We want to know the pressure for which the band gap of LiCoO2 (R-3m) comes to 1.892 eV within 0.005 eV. Calculations with G0W0@PBEsol, carried out in VASP, will tell us. The structures entering these calculations come from an earlier relaxation with PBEsol. For this task, the runs have been set up at 0, 1.5, 3 and 6 GPa and at no other settings.

We begin with a run at 0 GPa, which gives 1.857 eV. Run one took an extreme setting and fell short. Settings on one side are all that is left. Trying 1.5 GPa gives 1.873 eV. If we draw a straight line through the two most recent results, it meets the target near 3.3 GPa. We therefore run at 3 GPa, the closest setting we can use, and get 1.894 eV. The result is within the accepted tolerance, so we can stop.